The question addressed here is the pressure needed for the lattice parameter c of Cs2NbCuSe4 (Fddd) to reach 24.35 Å within 0.04 Å. It is answered by PET-OMAD-S calculations run in UPET. Calculations are available only at 0, 0.5, 1 and 1.5 GPa.

The first run, at 0 GPa, gives 25.16 Å.

So far the value is too high. It is known that pressure usually shortens the lattice parameters. The next run accordingly used 1 GPa and obtained 24.55 Å.

A linear estimate from the last two runs places the target near 1.33 GPa. The closest setting that can be used is 1.5 GPa, and it yields 24.33 Å.

The result is close enough to 24.35 Å to lie within the tolerance, so the search stops here.